Using the unnamed code and r2SCAN+D3(BJ), a series of runs was performed on SiS2 (Ibam) to locate the share of S replaced by Te at which its volume per atom equals 32.7 Å³ within 0.5 Å³. The available settings are limited to 0, 25, 50, 75 and 100 %.

At 25 %, the initial calculation yields 27.8 Å³. This is below the target. Since a single run does not show which direction to take, a second run is made at 0 %, giving 24.3 Å³. A linear estimate from the last two results places the target near 60 %, so the next run is made at 50 %, yielding 30.5 Å³. A straight line through the last two runs reaches the target at about 68 %. The nearest available setting, 75 %, gives 33.0 Å³. As this lies within the tolerance around the target value, 32.7 Å³, the search stops here after four runs.